The task is to find the strain along [110] under uniaxial stress at which Ca3SbAs (Pm-3m) has a transverse strain of 0.31 %, to within 0.07 %. The transverse strain is calculated with PBE+D3(BJ) in Quantum ESPRESSO. Runs are possible at -2.4, -1.2, +1.2 and +2.4 % and at no other setting.

At +2.4 %, the first calculation gives −0.64 %.

It is known that a crystal that is stretched in one direction usually shrinks across it. Since the value so far is too low, this points the search toward +1.2 %, and that setting gives −0.34 %.

The linear estimate from the last two runs is about −1.4 %. The closest setting we can use is −1.2 %, and there the result is 0.32 %.

No more runs are needed, since this result is within the tolerance of the target.